The question here is which of 10 crystals of space group Cmce has a density of 2.343 g/cm³, to within 0.400 g/cm³. I calculated the density of the candidates one after another with PBEsol, using VASP 6.6.1. The candidates and their known mean atomic masses are shown in the table below.

```
candidate  mean atomic mass (u)
V                            51
Os                          190
SnO                          67
Bi                          209
Te                          128
CS2                          25
Rh                          103
Al                           27
Cu                           64
Mg                           24
```

Earlier results for crystals of space group Cmce show that those with a higher mean atomic mass mostly have a higher density. I used this trend to guide the choice of candidates. The search opened with CS2, which yielded 1.586 g/cm³. Since the result is below the target, the next candidate was Al, with a higher mean atomic mass of 27 u. This gave 2.241 g/cm³. The crystal thus meets the criterion, and the search was complete after two runs.